Tuning the in-plane stress of Sr3Ge2As4 (P2_1/c) by biaxial strain in the (001) plane

Calculations with PBEsol in VASP 6.6.1 are used to find the biaxial strain in the (001) plane that brings the in-plane stress of Sr3Ge2As4 (P2_1/c) to −1.581 GPa, within 0.100 GPa. Calculations can be done at -2, -1, +1 and +2 % and at no other setting.

At −1 %, the first run gives −0.777 GPa. It is known that more stretching needs more tensile stress. With the current value too high, the search continues at −2 %, which yields −1.603 GPa. This is within the tolerance, and the search ends.